Finding a target volume per atom among crystals of space group C2/m that contain selenium

Our goal is a volume per atom of 30.83 Å³, within 0.50 Å³, among 12 crystals of space group C2/m that contain selenium. We run MACE-MPA-0 in MACE on one candidate at a time. Each candidate comes with a known mean atomic mass, listed below.

```
candidate     mean atomic mass (u)
Cd2SeS                          84
Ge6TeSe5                        80
Mg6ZnCdSe8                      60
Ga2In3Te3Se2                   102
In4TeSeO4                       73
Pb4TeSeS2                      137
Ge5Se3S2                        66
Sn5Se3S2                        89
Pb5Se3S2                       134
Pb8TeSe7                       146
Pb3Te2Se                       159
Zn6Se5S                         68
```

We can use a trend from earlier results here. For crystals of space group C2/m that contain selenium, those with a higher mean atomic mass mostly also have a larger volume per atom.

1. We start with Ge5Se3S2, which gives 21.72 Å³.
2. Since the result is too low, the next candidate should have a higher mean atomic mass. We take Pb5Se3S2 (134 u) and get 29.04 Å³.
3. Fitting a straight line to the last two results gives a mean atomic mass of about 151 u. The best match left is Pb8TeSe7 (146 u), which comes out at 30.88 Å³.

This is the one we were looking for, found after three runs.